For Mg3ZnO4 (Cmmm), the biaxial strain in the (001) plane is varied until the density comes within 0.010 g/cm³ of 4.457 g/cm³, with each setting calculated in SIESTA at the AM05 level. No setting other than -1.2, 0, +1.2 and +2.4 % can be used in a run.

The initial setting is 0 %, for which the calculation gives 4.376 g/cm³.

The next setting is -1.2 %, since the value so far is too low and stretching a crystal usually lowers its density. The run with -1.2 % returns 4.455 g/cm³. With this result inside the tolerance, the search is complete after two runs.